We searched for the biaxial strain in the (001) plane that gave Fe5Ni2 (C2/m) a volume per atom of 10.83 Å³, within 0.04 Å³. The calculations used EAM in LAMMPS 22 Jul 2025. Runs were possible only at -2.4, -1.2, 0, +1.2 and +2.4 %.

We started at 0 %. The result was 11.05 Å³.

So far the result was too high. It is known that stretching a crystal usually gives it more volume. That pointed to -1.2 % as the next setting. The run gave 10.85 Å³.

This lay within the tolerance of the target, so we stopped.